**Identification of a crystal with a given elastic constant C12 among crystals of space group P3m1**

The question considered here is which of 14 crystals of space group P3m1 has an elastic constant C12 of 49.0 GPa, within 10.0 GPa. The elastic constant C12 is calculated for one candidate at a time with PET-OMat-S in UPET.

Previous calculations have established the mean nearest-neighbour distance of all candidates. The values are collected in the table that follows.

| candidate | mean nearest-neighbour distance (Å) |
|---|---|
| Hf3Fe8W | 2.54 |
| ZrTi3Nb2N6 | 2.17 |
| Zn8Te3Se4S | 2.51 |
| Cd6Te3Se2S | 2.72 |
| ScAl2InN4 | 1.97 |
| Si2GeSn2Pb | 2.67 |
| Mg5Zn3SeS7 | 2.42 |
| NiPd2WSi2 | 2.55 |
| Zr2TiMoN4 | 2.23 |
| Zn2BeSe2S | 2.33 |
| Ti3V5C4 | 2.18 |
| Ga2B2PN3 | 1.72 |
| AgAuSn2 | 2.85 |
| GaB2SbN2 | 1.83 |

Among crystals of space group P3m1, a larger mean nearest-neighbour distance has generally gone together with a lower elastic constant C12 in earlier results, and the search makes use of this.

The search begins with ScAl2InN4. Its elastic constant C12 is calculated to be 98.7 GPa. A larger mean nearest-neighbour distance is called for, as the last value was too high. For ZrTi3Nb2N6, with a mean nearest-neighbour distance of 2.17 Å, the calculation gives 155.2 GPa. Against the expected tendency, ZrTi3Nb2N6 lies further from the target. Evidently the mean nearest-neighbour distance does not determine the result alone. The search proceeds. As the result exceeds the target, the next candidate should have a larger mean nearest-neighbour distance. Zn8Te3Se4S, with 2.51 Å, gives 37.8 GPa. The value lies below the target. The search therefore turns to Mg5Zn3SeS7, whose mean nearest-neighbour distance of 2.42 Å is smaller, and obtains 44.9 GPa. This value agrees with the target of 49.0 GPa within the tolerance, so this crystal is the one sought.